### A search among crystals of space group P4_2/nmc for a given band gap

Which of 9 crystals of space group P4_2/nmc has a band gap of 0.82 eV, within 0.10 eV? The band gap is calculated for one candidate at a time with PBE in Quantum ESPRESSO.

The volume per atom of each candidate is known from earlier calculations. The table lists it.

| candidate | volume per atom (Å³) |
|---|---|
| Li6HgO4 | 10.363 |
| Li6CdO4 | 10.099 |
| HfSe2 | 24.077 |
| ZrO2 | 11.547 |
| ZrS2 | 20.805 |
| TiO2 | 10.217 |
| HfS2 | 20.640 |
| Li6ZnO4 | 9.177 |
| ZrSe2 | 24.228 |

Earlier results on crystals of space group P4_2/nmc give a trend. Where the volume per atom is larger, the band gap is mostly smaller. The choice of candidate follows it.

First comes Li6ZnO4, with a band gap of 3.63 eV.

This is above the target. A candidate with a larger volume per atom is needed, and HfS2 (20.640 Å³) is chosen. It gives 0.73 eV.

This crystal is the one sought. No further candidates need checking.